For AlGa6InSb8 (F-43m), I want the pressure that puts the mean nearest-neighbour distance at 2.6748 Å, within 0.0020 Å. The runs use PBE in VASP. My calculations cover 0, 0.5, 1, 1.5 and 2 GPa and nothing else.

My first run is at 2 GPa and yields 2.6672 Å. The last result was too low. Since pressure usually brings the atoms closer together, the target lies toward 1 GPa, and that run gave 2.6850 Å. A linear estimate from the last two runs puts the target near 1.57 GPa, so I run at 1.5 GPa, the closest available setting. It gives 2.6761 Å. This result is within the tolerance, which ends the search after three runs.

The table below lists all runs described above, in the order I made them.

```
pressure (GPa),mean nearest-neighbour distance (Å)
2,2.6672
1,2.6850
1.5,2.6761
```